## Selecting a crystal from crystals that contain carbon by its minimum direct gap

The task is to identify, among 15 crystals that contain carbon, a crystal whose minimum direct gap equals 4.554 eV within 0.100 eV. Calculations are performed with LDA in Quantum ESPRESSO for one candidate at a time. Already available for every candidate is the mean atomic mass, listed in the following table.

```
candidate,mean atomic mass (u)
SiC (wurtzite),20.0
TiGe3C4 (P3m1),39.2
GeC (R-3m),42.3
HfSi5C6 (P3m1),32.6
NaCNO (R3m),16.3
GeSiC2 (P-4m2),31.2
TiSi4C5 (R3m),22.0
ZrSiC2 (R3m),35.8
Na2PdC2 (P-3m1),35.3
NbBiC2 (R3m),81.5
MgC2 (C2/m),16.1
HfSi2C3 (P3m1),45.1
GaAuC2O6 (R-3),38.7
ScAlCO (R-3m),25.0
HfSiC2 (P6_3mc),57.6
```

For crystals that contain carbon, earlier results indicate that a higher mean atomic mass mostly comes with a smaller minimum direct gap, so the next candidate is picked accordingly.

As the first candidate we take ZrSiC2. Its minimum direct gap comes out at 0.948 eV.

Because the last result is too low, we move to NaCNO, whose mean atomic mass of 16.3 u is lower. The calculation yields 4.493 eV.

The crystal therefore matches the target within the tolerance and is the one the search was looking for.